My goal was to find, among 12 crystals of space group C2, one whose formation energy comes to -1.38 eV/atom within 0.10 eV/atom. I ran PBE calculations in Quantum ESPRESSO 7.5 for one candidate at a time. I already had the mean atomic mass for all of them:

| candidate | mean atomic mass (u) |
|---|---|
| Na2BiSbO4 | 55 |
| Al4N3F3 | 21 |
| Na2HfWO6 | 50 |
| Zr7HfSi8 | 65 |
| NaLiTaNbO6 | 40 |
| Au4Br3N3 | 107 |
| K2Hg3Ge2Se8 | 97 |
| Ti3Se2O4 | 41 |
| LuYSi2O7 | 39 |
| CsCrP2Se7 | 73 |
| CdHg5S6 | 109 |
| In3Ag7 | 110 |

Earlier results for crystals of space group C2 show that those with a higher mean atomic mass mostly have a higher formation energy, so I used that to guide my choice.

I started with CsCrP2Se7, whose formation energy came out at -0.43 eV/atom. The result exceeded the target, and a candidate with a lower mean atomic mass was chosen, Na2HfWO6 at 50 u. This gave -2.48 eV/atom. A linear estimate from the two latest results gives a mean atomic mass near 62 u. I picked Zr7HfSi8, whose mean atomic mass of 65 u is closest, and found -0.93 eV/atom. A straight line through the last two results puts the target at a mean atomic mass of about 61 u. Of the crystals left, Na2BiSbO4 comes nearest (55 u), and it gave -1.41 eV/atom. So this one fits, and I did not need to look further.